At which pressure does the Fermi velocity of ScAl3 (Cu3Au type) reach 7.8 ×10⁵ m/s, within 0.1 ×10⁵ m/s? I answer this with r2SCAN calculations in GPAW 26.7.0. Calculations can be run at 0, 4, 8 and 12 GPa, but not at values in between or beyond these.

I start at 12 GPa, which gives 8.6 ×10⁵ m/s. Because the first run, at the end of the range, gave a value that was too high, I could only move in one direction. I chose 4 GPa and obtained 8.2 ×10⁵ m/s. The direction was right, but the step fell short, so the next run is at 0 GPa. It yields 7.8 ×10⁵ m/s. The value is within the tolerance, which completes the search in three runs.